**Finding the biaxial strain in the (010) plane that gives MgSiO3 (P2_1/c) a wanted density**

Here we search for the biaxial strain in the (010) plane that gives MgSiO3 (P2_1/c) a density of 3.225 g/cm³, within 0.006 g/cm³, using PBEsol in the unnamed code. Only the settings -1.6, -0.8, 0, +0.8 and +1.6 % are available for runs.

We start at 0 % and get 3.192 g/cm³. The value is too low. Since stretching a crystal usually lowers its density, the next setting to try is −0.8 %, which gives 3.223 g/cm³. The result is within the tolerance, so no more runs are needed. The search took two runs.